The task is to locate the pressure for which the band gap of CaSiO3 (cubic perovskite) equals 5.059 eV, with a tolerance of 0.040 eV. All runs use r2SCAN in VASP. Because the runs were restricted to 0, 3, 6 and 9 GPa, intermediate settings are not considered here.

The search begins at 6 GPa, where the result is 5.178 eV.

A second run at 0 GPa serves to find the direction, as the first value is too high. This run yields 4.801 eV.

A linear estimate based on the last two results gives about 4.1 GPa. At 3 GPa, the nearest available setting, the value is 4.994 eV.

The target 5.059 eV falls between the results for 3 GPa and 6 GPa, which are adjacent settings. Both miss the tolerance. Closest: 3 GPa, at 4.994 eV. A straight line between the two results crosses the target near 4.1 GPa.